Objective: find the number of layers at which the minimum direct gap of ZrSeS (P3m1) reaches 1.23 eV within 0.01 eV. Each run is a PBE+D3(BJ) calculation in VASP. Runs are available only at the following settings: 1, 2, 3 and 5 layers.

At 3 layers, the calculated value is 1.17 eV.
The value is too low, and the direction of change is not yet known. A second run at 1 layer gives 1.24 eV.
This value lies within the tolerance around the target of 1.23 eV, so the search stops here.